### Screening crystals that contain indium for a target volume per atom

One of 12 crystals that contain indium is wanted with a volume per atom of 21.495 Å³, within 0.500 Å³. Candidates are calculated one at a time with PBEsol, using the unnamed code.

What is known beforehand is the mean atomic mass of each crystal, listed in the table below.

```json
[
  {"candidate": "GaIn3N4 (Pm)", "mean atomic mass (u)": 58.8},
  {"candidate": "MgGaInS4 (R3m)", "mean atomic mass (u)": 48.2},
  {"candidate": "AlGa3InN5 (R3m)", "mean atomic mass (u)": 42.1},
  {"candidate": "Al5In3As8 (Cm)", "mean atomic mass (u)": 67.4},
  {"candidate": "GaInTe3 (R32)", "mean atomic mass (u)": 113.5},
  {"candidate": "In3NiAg (P3m1)", "mean atomic mass (u)": 102.2},
  {"candidate": "InNiSb (half-Heusler)", "mean atomic mass (u)": 98.4},
  {"candidate": "In3Au (Pm-3n)", "mean atomic mass (u)": 135.4},
  {"candidate": "InAsS2 (P-6m2)", "mean atomic mass (u)": 63.5},
  {"candidate": "Li4InAg2Bi (R3m)", "mean atomic mass (u)": 70.9},
  {"candidate": "AlInFe6C2 (Fm-3m)", "mean atomic mass (u)": 50.1},
  {"candidate": "Na2In3AgS6 (C2/m)", "mean atomic mass (u)": 57.6}
]
```

For crystals that contain indium, previous calculations show that those with a higher mean atomic mass usually also have a larger volume per atom, and the search makes use of this trend.

The search starts with In3Au, which gives 22.957 Å³. Since the value is above the target, the search moves to a crystal with a lower mean atomic mass, namely GaInTe3 (113.5 u), which gives 29.564 Å³. The result for GaInTe3 does not follow the rule of thumb and ends up further from the target. Clearly the mean atomic mass is not everything, and the search proceeds. Being too high, the result points towards a lower mean atomic mass, so Al5In3As8 is tried next. Its mean atomic mass is 67.4 u, and it yields 24.667 Å³. The value lies above the target. A lower mean atomic mass is needed, and AlInFe6C2, with 50.1 u, gives 10.636 Å³. On a linear estimate from the last two results, the target lies at a mean atomic mass near 63.5 u. InAsS2, with 63.5 u, is the closest of the remaining crystals and gives 21.834 Å³. This is within the tolerance of the target value, so this crystal is the answer.